### Finding the pressure that gives ZrRu (CsCl type) a desired volume per atom

We want to find the pressure at which ZrRu (CsCl type) has a volume per atom of 16.6 Å³, to within 0.1 Å³, using r2SCAN calculations in VASP. Calculations are available only at the following settings: 0, 2, 4 and 8 GPa.

We begin at 4 GPa and obtain 17.0 Å³. The value so far is too high. Since pressure lowers the volume per atom, the next setting to try is 8 GPa, which gives 16.7 Å³. This is within the tolerance, so the search ends here after two runs.